Candidates from crystals that contain niobium with a prescribed density of states near the Fermi level

We sought, among 13 crystals that contain niobium, a crystal with a density of states near the Fermi level of 0.690 states/eV per atom, within 0.010 states/eV per atom. The density of states near the Fermi level was calculated for one candidate at a time with PBEsol in Quantum ESPRESSO.

For reference, the values of mean nearest-neighbour distance obtained in earlier calculations are summarised below for all candidates.

```
candidate,structure,mean nearest-neighbour distance (Å)
Nb6CN2,P312,2.15
ZrNbPb2O6,R3m,2.13
Hf2TiNbN4,Pmmm,2.18
Nb3Au2,I4/mmm,2.82
BaNb2PbO6,Fm-3m,2.20
Hf2NbMoN4,P-6m2,2.20
TaNbS5,I4mm,2.31
HfNbC2,P4/mmm,2.26
Ta2NbVN4,Pmm2,2.16
NbSi3C4,P3m1,1.92
NbAlTlAs2,P-4m2,2.69
TaNb2W5,I4/mmm,2.77
Nb2GeAs,P6_3/mmc,2.57
```

Among crystals that contain niobium, a larger mean nearest-neighbour distance has in earlier results mostly gone with a higher density of states near the Fermi level. The selection of candidates was guided accordingly. We began with HfNbC2, obtaining a density of states near the Fermi level of 0.297 states/eV per atom. The value lies below the target. The next candidate, TaNb2W5, has a larger mean nearest-neighbour distance of 2.77 Å and yields 0.449 states/eV per atom. This is too low, so a crystal with a larger mean nearest-neighbour distance was chosen next: Nb3Au2, with a mean nearest-neighbour distance of 2.82 Å. It gives 0.687 states/eV per atom. This crystal is therefore the one sought, and the search ends here.